Among 15 crystals of space group Cm, the aim is to find a crystal with an effective electron mass of 0.172 mₑ, within 0.030 mₑ. Each candidate is calculated in turn, using PBEsol in VASP 6.6.1. As a starting point, the workflow draws on earlier calculations of the band gap, listed here for every candidate.

```
candidate       band gap (eV)
Si8SnC3                   0.3
SrHfNb2O8                 2.8
AlGa7As6P2                0.8
Al2InSb2As                0.5
LaSc5GaN7                 0.4
Sr2ZrHfO6                 3.6
Ga2InP3                   1.1
Li4Nb4S7O                 0.8
Cs3RbSe6                  0.6
Si5GeC6                   1.2
ZnCd4Te5                  0.7
CsPTeH2O3                 2.7
Mg3Zn6Cd3Se8S4            1.1
Zn3In3As2PTe3             0.3
MgZn5O6                   1.0
```

In earlier results for crystals of space group Cm, crystals whose band gap is larger mostly have an effective electron mass that is larger, which serves as a guide for the selection.

Beginning with ZnCd4Te5, the workflow obtains an effective electron mass of 0.060 mₑ.

With the last result too low, MgZn5O6 is chosen next for its larger band gap of 1.0 eV. Its calculation gives 0.179 mₑ.

This crystal is therefore the one the search was looking for, and the search ends after two runs.